Target: a shear modulus of 29.37 GPa, within 2.00 GPa, among 13 crystals that contain gallium. Method: MACE-MPA-0 in MACE, one candidate per run. The volume per atom of each candidate is known from earlier calculations and is listed in the table below.

```
candidate           volume per atom (Å³)
AlGa7Sb2As6 (Pm)                  25.210
TaGaN2 (P3m1)                     12.526
AlGa2As2N (Imm2)                  18.544
AlGaIn2O6 (Imm2)                  16.327
ScGa3O6 (P-3m1)                   10.996
AlGaPN (Pmm2)                     15.345
Sr3GaO (Pm-3m)                    27.058
GaInTe2 (P4/mmm)                  28.491
ScGaN2 (P4/mmm)                   10.818
Ga8Sb3As3P2 (P3m1)                25.260
GaIn2Sb3 (P-3m1)                  27.022
Mn3Ga2Co3 (R-3m)                  12.444
Hf4AlGa3 (Pmmm)                   18.399
```

For crystals that contain gallium, earlier results suggest that the volume per atom and the shear modulus mostly move in opposite directions. Candidates with a larger volume per atom are therefore expected to have a lower shear modulus.

The first run is for ScGa3O6 and gives 75.53 GPa. The value is too high. We move to a larger volume per atom and take AlGa7Sb2As6 (25.210 Å³), which gives 29.01 GPa. The deviation is within the tolerance. The crystal sought has therefore been found after two runs.